The search covers 11 crystals that contain germanium, with the aim of finding a band gap of 2.913 eV (tolerance 0.060 eV). Candidates were calculated one after another with HSE06 in the unnamed plane-wave code. All crystal structures were relaxed beforehand with r2SCAN+rVV10. The following table lists the known mean atomic mass of each candidate.

```
candidate          mean atomic mass (u)
Ge2TeSe2S (P3m1)                   77.1
GeBiSbTe4 (R3m)                   130.5
GeSn3O4 (I4mm)                     61.6
Ge3SnO4 (I4mm)                     50.1
Ge4Se3S (Pm)                       69.9
GeSnO2 (P4mm)                      55.8
GeS (rock salt)                    52.3
Sc2GeS4 (R3m)                      41.5
In2GeTe4 (R3m)                    116.1
Ge2As2Te5 (P-3m1)                 103.7
GePS3 (Pc)                         40.0
```

For crystals that contain germanium, earlier results indicate that the band gap tends to be smaller when the mean atomic mass is higher. This was used to select the next candidate.

First, In2GeTe4 was calculated. The result is 0.000 eV.

Since the value falls short of the target, GePS3 was taken next because of its lower mean atomic mass of 40.0 u. The result is 2.915 eV.

This crystal is the one sought, and the search ends after two runs.